Finding a crystal with a given mean nearest-neighbour distance among crystals of space group R-3m

The question is this. Which of 11 crystals of space group R-3m has a mean nearest-neighbour distance of 2.91 Å, within 0.05 Å? The mean nearest-neighbour distance is calculated for one candidate at a time, with PBEsol in VASP 6.6.1.

Below, the candidates appear with their known mean atomic mass.

```
candidate   mean atomic mass (u)
Ga3AlN4                    36.52
Ca3La3CdPb                107.07
Y                          88.91
Zr3CrN4                    47.71
Ni4RuSi10                  41.11
Na4HgAs2                   63.20
Nb2CoNiSi2                 59.93
Ag2HCl                     63.05
MnCo3                      57.93
GaInSb2                   107.02
NaYSe2                     67.46
```

We draw on earlier results for crystals of space group R-3m. In these, a higher mean atomic mass usually comes with a larger mean nearest-neighbour distance. The search is guided accordingly. A first calculation, for MnCo3, gives a mean nearest-neighbour distance of 2.41 Å. This is too low. The next candidate should have a higher mean atomic mass. We take Y, with a mean atomic mass of 88.91 u. It gives 3.49 Å. Drawing a straight line through the last two points, we expect the target at a mean atomic mass of roughly 72.27 u. We take NaYSe2 (67.46 u), the nearest remaining. The result is 2.88 Å. The result matches the target of 2.91 Å. This crystal is the one sought.